# Search over biaxial strain in the plane normal to [111] for a chosen energy above the undeformed crystal of CsPbBr3 (cubic perovskite)

For CsPbBr3 (cubic perovskite), the biaxial strain in the plane normal to [111] is varied until the energy above the undeformed crystal reaches 1.9 meV/atom within 0.1 meV/atom. All runs use LDA in the unnamed code. Runs are available only at the following settings: +0.5, +1, +1.5, +2 and +2.5 %.

The search starts at +1.5 %, where the result is 1.0 meV/atom.

The result is too low, and because the energy rises as the crystal is deformed further, the search moves to +2 %. This run gives 1.8 meV/atom.

This value is close enough to the target, and the search stops here.